### Biaxial strain in the (0001) plane required for a given volume per atom of Al3Cu3Ir2 (P3m1)

The question is which biaxial strain in the (0001) plane brings the volume per atom of Al3Cu3Ir2 (P3m1) to 14.41 Å³, within 0.02 Å³. It is answered by r2SCAN calculations carried out with VASP 6.6.1. Runs are available at 0, +0.5, +1 and +1.5 % and at no intermediate or further settings.

The first calculation is done at 0 % and gives 14.30 Å³.

It is known that stretching a crystal usually gives it more volume. With the current value too low, this points to +0.5 % as the next setting. The run gave 14.41 Å³.

This is sufficiently close to the target of 14.41 Å³, so the search ends after two runs.